At which strain along [1-100] under uniaxial stress does the uniaxial stress of MoP (WC type) come to 2.40 GPa, within 0.40 GPa? I answered this with calculations using PBEsol in the unnamed code. Only -1.5, -0.75, +0.75 and +1.5 % can be used as settings.

The first run, at −1.5 %, gives −4.48 GPa. The value so far is too low. Since more stretching needs more tensile stress, I moved to +0.75 %, which gave 2.17 GPa. That is close enough to the target of 2.40 GPa, and no further runs were needed.